Tuning the mean nearest-neighbour distance of NiPd (WC type) by thickness of a film with (11-20) faces

Which thickness of a film with (11-20) faces gives NiPd (WC type) a mean nearest-neighbour distance of 2.45 Å, within 0.01 Å? Runs with PET-OMat-S in UPET are used to find it. Runs are available only at 4.1, 5.4, 6.8 and 8.1 Å.

The first setting is 5.4 Å. It gives 2.47 Å. This is too high. One run does not show which way to go, so a second run is made at 4.1 Å. It gives 2.45 Å. This is within the tolerance of the target, so the search stops.